Which of 10 crystals that contain rubidium has a maximum zone-centre phonon frequency without LO shift of 287.60 cm⁻¹, within 20.00 cm⁻¹? We calculated the maximum zone-centre phonon frequency without LO shift for one candidate at a time with MACE-MPA-0 in MACE.

The table gives the bulk modulus of each candidate, taken from earlier calculations.

<table>
<tr><th>candidate</th><th>structure</th><th>bulk modulus (GPa)</th></tr>
<tr><td>RbLuSO</td><td>R3m</td><td>63.3</td></tr>
<tr><td>Rb2TaNbO6</td><td>P4/mmm</td><td>168.9</td></tr>
<tr><td>RbScHf2O6</td><td>P4/mmm</td><td>132.0</td></tr>
<tr><td>RbScCdN2</td><td>P-4m2</td><td>42.6</td></tr>
<tr><td>Rb4CoAuC4</td><td>P-3m1</td><td>29.6</td></tr>
<tr><td>Rb5Sr2As3</td><td>I4/mmm</td><td>17.0</td></tr>
<tr><td>RbLaRu2O6</td><td>P4/mmm</td><td>172.5</td></tr>
<tr><td>RbYHf2O6</td><td>P4/mmm</td><td>166.1</td></tr>
<tr><td>Rb4SeS4</td><td>P-43m</td><td>13.4</td></tr>
<tr><td>Rb4ZnAsP</td><td>R3m</td><td>14.2</td></tr>
</table>

For crystals that contain rubidium, earlier results show that a higher bulk modulus mostly goes with a higher maximum zone-centre phonon frequency without LO shift. The choice of candidate follows this.

1. The search starts with RbScCdN2, giving 473.14 cm⁻¹.
2. The value is too high, so the next candidate, Rb4ZnAsP, has a lower bulk modulus (14.2 GPa). It yields 379.96 cm⁻¹.
3. The result is above the target, so we moved to Rb4SeS4, whose bulk modulus is lower at 13.4 GPa. It gives 298.68 cm⁻¹.

This crystal matches the target of 287.60 cm⁻¹, and the search stops.